# Target in-plane stress for HgSe (zinc blende): a search over the biaxial strain in the (111) plane

I looked for the biaxial strain in the (111) plane at which the in-plane stress of HgSe (zinc blende) reaches 1.78 GPa, within 0.20 GPa, by calculating it with MACE-MPA-0 in MACE. Only -2.4, -1.2, +1.2 and +2.4 % can be used as settings.

I started at −2.4 %, which gives −1.79 GPa. I found the value to be too low. As more stretching needs more tensile stress, the next setting to try was +1.2 %, and it gave 0.89 GPa.

Drawing a straight line through the two most recent results puts the target at roughly +2.4 %. The nearest setting I can use is +2.4 %. It gives 1.77 GPa. This is within the tolerance of the target, so I stopped the search here.

All runs discussed above are listed in the table that follows, from first to last.

| strain (%) | in-plane stress (GPa) |
|---|---|
| −2.4 | −1.79 |
| 1.2 | 0.89 |
| 2.4 | 1.77 |